**Tuning the minimum direct gap of CdO (zinc blende) by means of the thickness of a film with (110) faces**

This workflow searches for the thickness of a film with (110) faces that brings the minimum direct gap of CdO (zinc blende) to 0.531 eV (tolerance 0.020 eV). Each run is an optB88-vdW calculation in CP2K 2026.2. Only the settings 5.5, 7.3, 9.1 and 10.9 Å are available for runs in this workflow.

At 5.5 Å, the initial run yields 0.773 eV. The first run used a setting at the end of the available range, and its result was too high. Only settings on one side therefore remain, and the next to try is 7.3 Å, which gives 0.634 eV. The step was not large enough. Going on to 10.9 Å gives 0.449 eV. With the target bracketed by 7.3 Å and 10.9 Å, the search continues at 9.1 Å. The result is 0.518 eV. This lies within the tolerance, so the search ends.